We look for the pressure that gives GaBN2 (Pmm2) a lattice parameter c of 5.0495 Å, within 0.0005 Å. Each run is an r2SCAN+rVV10 calculation in VASP 6.6.1. Runs were possible at a fixed set of settings only. These were 0, 1.5, 3 and 4.5 GPa.

A first calculation at 0 GPa gives 5.0598 Å. The search tries 1.5 GPa next and gets 5.0571 Å. The reason for this choice is simple. The value was too high, and pressure usually shortens the lattice parameters. A linear estimate from the last two results points to about 5.7 GPa. We run the closest setting, 4.5 GPa, and get 5.0498 Å. The value is within the tolerance. No further runs are needed.